### Finding a crystal with a chosen maximum atomic spin moment among films with (10-10) faces

The maximum atomic spin moment of 12 films with (10-10) faces is to be calculated with r2SCAN in the unnamed code, one candidate at a time, until one meets 2.204 μB within 0.100 μB. The crystal structures used here had been relaxed beforehand with a different method, PBEsol.

Earlier calculations provide the density of states near the Fermi level for every candidate, as summarised below.

| candidate | crystal structure | film | DOS within 0.2 eV of the Fermi level (states/eV per atom) |
|---|---|---|---|
| Hf2Mn5Pd3Ge5(10-10) | – | 10 Å, Hf at the surface | 0.510 |
| HfFeGe(10-10) | P-62m | 11.2 Å | 0.572 |
| Cr2GaC(10-10) | P6_3/mmc | 12.3 Å | 0.602 |
| Mn5Ni2Pd3Ge5(10-10) | – | 10 Å, Ni at the surface | 0.395 |
| Co2Rh(10-10) | P-3m1 | 8.9 Å | 0.914 |
| MgCo2(10-10) | P6_3/mmc | 12.3 Å | 0.665 |
| FeNi(10-10) | R-3m | 5.7 Å | 0.886 |
| MnPdGe(10-10) | – | 10 Å, Pd at the surface | 0.320 |
| Ni(10-10) | hcp | 16.9 Å | 1.519 |
| Mn2P(10-10) | P-62m | 20.8 Å | 0.661 |
| NiPd(10-10) | R-3m | 6.1 Å | 0.774 |
| CdCoO2(10-10) | R-3m | 5.3 Å | 0.202 |

For films with (10-10) faces, earlier results indicate that the maximum atomic spin moment is mostly smaller where the density of states near the Fermi level is higher, and the search made use of this. The first candidate is HfFeGe(10-10), whose maximum atomic spin moment comes out as 2.654 μB. With the result too high, the search moves to MgCo2(10-10), whose density of states near the Fermi level of 0.665 states/eV per atom is higher, and obtains 1.905 μB. A straight line through the last two results puts the target at a density of states near the Fermi level of about 0.628 states/eV per atom. Of the remaining candidates, Cr2GaC(10-10) comes closest (0.602 states/eV per atom), and it gives 2.258 μB. This is the crystal that was sought, and the search ends here.